Using PBEsol in VASP, I searched for the strain along [0001] under uniaxial stress at which ScInN2 (R-3m) has a maximum zone-centre phonon frequency without LO shift of 580.1 cm⁻¹, with a tolerance of 0.7 cm⁻¹. Because the available runs cover just -4.5, -3, -1.5 and 0 %, the question can only be answered to the resolution of these settings.

A first run was made at −1.5 %, and the result is 586.0 cm⁻¹.

Since this is too high and a single run gives no direction, a second run followed at −3 %, giving 590.5 cm⁻¹.

A straight line through the last two runs reaches the target at about +0.5 %. The nearest available setting is 0 %, which gives 580.5 cm⁻¹.

This is within the tolerance: 0 % gives 580.5 cm⁻¹, so three runs were enough to reach 580.1 cm⁻¹.